**Target mean nearest-neighbour distance within crystals that contain zinc: candidate search**

From 15 crystals that contain zinc, a crystal with a mean nearest-neighbour distance of 2.128 Å, within 0.030 Å, is to be found. Candidates are calculated singly with PBE in VASP 6.6.1.

The candidates are listed with their known mean atomic mass.

```
candidate,structure,mean atomic mass (u)
ZnTl2I4,P2_1,140
SmZnSi,P4/nmm,81
Zn3CdS4,Amm2,55
ZnCdSn2O4,P4/mmm,60
Na2MnZnAs2,P-4m2,53
ZnCdHg4Te6,C2,145
ZnCuSn2O6,Cm,46
ZnNiSb2,P-3m1,92
SrZrZn4Si4,P4mm,55
MgZn2CdS4,P3m1,49
Zn2GeO3,P6_3mc,42
Mg5ZnSe6,Cmmm,55
Mg3ZnO4,C2/m,25
TiZnSbN,P3m1,62
MgZnCd2Te4,Amm2,103
```

Earlier results for crystals that contain zinc show that those with a higher mean atomic mass mostly have a larger mean nearest-neighbour distance. This is used to guide the choice of candidates.

A mean nearest-neighbour distance of 2.748 Å is obtained for Na2MnZnAs2, the first candidate. This is too high, so a crystal with a lower mean atomic mass is taken next: Mg3ZnO4, with 25 u. It gives 2.126 Å. The crystal sought is thus identified after two runs.